**Search over strain along [110] under uniaxial stress for a target volume per atom in Co (fcc)**

At what strain along [110] under uniaxial stress does the volume per atom of Co (fcc) come to 10.817 Å³, within 0.004 Å³? To answer this, we ran calculations with PET-OMat-S in UPET at a sequence of settings. Our runs are restricted to -1.5, -1, -0.5 and 0 %, which means any answer must come from among these points.

A first run at 0 % yielded 10.869 Å³.

Since stretching a crystal usually gives it more volume, and the value found so far was too high, the search shifted to −1 %, where the result was 10.814 Å³.

This lies within the tolerance, so the search ended here after two runs.